### A target volume per atom among crystals that contain gallium

Question: which of 9 crystals that contain gallium has a volume per atom of 21.80 Å³, within 0.70 Å³? The volume per atom is calculated with BLYP in VASP 6.6.1, one candidate at a time.

The mean atomic mass of each candidate is already known:

\begin{tabular}{lrr}
\hline
candidate & structure & mean atomic mass (u) \\
\hline
GaAs & zinc blende & 72.32 \\
GaAlN2 & P3m1 & 31.18 \\
Al2GaN3 & P-3m1 & 27.62 \\
GaP & wurtzite & 50.35 \\
Al3GaO6 & R3 & 24.67 \\
LiGaC & half-Heusler & 29.56 \\
Ga4SbAs3 & P-43m & 78.18 \\
Ca3Ga & Fm-3m & 47.49 \\
AlGaO3 & Cc & 28.94 \\
\hline
\end{tabular}

In earlier results for crystals that contain gallium, mean atomic masses and volumes per atom mostly rise together. A higher mean atomic mass thus suggests a larger volume per atom.

The first candidate is Al3GaO6. Its volume per atom comes out as 9.28 Å³.

The value falls short of the target, so the choice moves to a higher mean atomic mass. GaP (50.35 u) gives 21.98 Å³.

This is the crystal sought, and the search stops here after two runs.